## Finding the biaxial strain in the (0001) plane that gives CoIr (R-3m) a set in-plane stress

Target: an in-plane stress of -8.03 GPa for CoIr (R-3m), within 0.70 GPa. Calculations with MACE-MPA-0 in MACE search over biaxial strain in the (0001) plane. Runs can be made at -1, -0.5, +0.5 and +1 % and at no other settings.

Run one: +0.5 %, with 3.41 GPa. The value so far is too high. Since more stretching needs more tensile stress, the next run uses -0.5 %, which gives -3.68 GPa. A linear estimate from the last two runs puts the target near -1.11 %. The closest setting, -1 %, yields -7.66 GPa. The result lies within tolerance, and the search is complete after three runs.

Run log, in the order the calculations were made:

| strain (%) | in-plane stress (GPa) |
|---|---|
| 0.5 | 3.41 |
| -0.5 | -3.68 |
| -1 | -7.66 |